# Finding a target degree of spin polarisation near the Fermi level in crystals of space group R3m that contain silicon

This search covers 9 crystals of space group R3m that contain silicon. The target is a degree of spin polarisation near the Fermi level of 79.7 %, within 3.0 %, and each candidate gets its own PBEsol run in VASP.

Here is the volume per atom of each candidate, taken from earlier calculations.

| candidate | volume per atom (Å³) |
|---|---|
| TiCrSiN | 11.32 |
| V2NiIrSi2 | 14.37 |
| V2CoNiSi2 | 13.04 |
| VSi4C5 | 10.59 |
| V2NiPdSi2 | 14.54 |
| V2NiPtSi2 | 14.61 |
| NbCrSiC | 12.19 |
| Co3Si2SeS | 12.77 |
| VCrSiC | 10.79 |

For crystals of space group R3m that contain silicon, those with a larger volume per atom mostly have a higher degree of spin polarisation near the Fermi level. We use this to choose the next candidate.

The search begins with VSi4C5. The result is 33.0 %.

That falls short. A larger volume per atom should help, so we take Co3Si2SeS with 12.77 Å³. It yields 5.1 %.

Co3Si2SeS goes the wrong way, against the rule of thumb. The volume per atom alone does not decide the result. Since the result is too low, the next candidate has a larger volume per atom: V2NiPtSi2, at 14.61 Å³, giving 87.7 %.

A line through the last two points suggests a volume per atom of roughly 14.43 Å³. Among those left, V2NiIrSi2 is closest at 14.37 Å³ and gives 78.1 %.

The result meets the target of 79.7 %, so this is our crystal.